Calculations with r2SCAN in VASP, done one candidate at a time, are used to find which of 9 sheets that contain gallium has a band gap of 1.80 eV within 0.03 eV.

From earlier calculations, the mean nearest-neighbour distance of every candidate is already known:

```json
[
  {"candidate": "Ga6Te2SeS3", "mean nearest-neighbour distance (Å)": 2.4435},
  {"candidate": "Ga3Se2S", "mean nearest-neighbour distance (Å)": 2.4072},
  {"candidate": "GaIn3Se4", "mean nearest-neighbour distance (Å)": 2.5779},
  {"candidate": "Ga2InTe3", "mean nearest-neighbour distance (Å)": 2.6120},
  {"candidate": "Al4GaInSe6", "mean nearest-neighbour distance (Å)": 2.4516},
  {"candidate": "ScGaGeTe4", "mean nearest-neighbour distance (Å)": 2.8415},
  {"candidate": "Ga8Te3Se5", "mean nearest-neighbour distance (Å)": 2.4844},
  {"candidate": "Ga8Se5S3", "mean nearest-neighbour distance (Å)": 2.3898},
  {"candidate": "GaIn5Te3Se3", "mean nearest-neighbour distance (Å)": 2.6446}
]
```

Earlier results for sheets that contain gallium show that those with a larger mean nearest-neighbour distance mostly have a smaller band gap. This guides the choice among the candidates.

Ga8Se5S3 comes first. Its band gap is 2.57 eV. Since the result exceeds the target, GaIn3Se4 follows, its mean nearest-neighbour distance being larger at 2.5779 Å. The result is 1.90 eV. The last two points, taken on a straight line, suggest a mean nearest-neighbour distance of about 2.6060 Å. The best remaining match is Ga2InTe3, with 2.6120 Å, and its result is 1.79 eV. This crystal matches the target of 1.80 eV and is the one that was looked for. The search ends after three runs.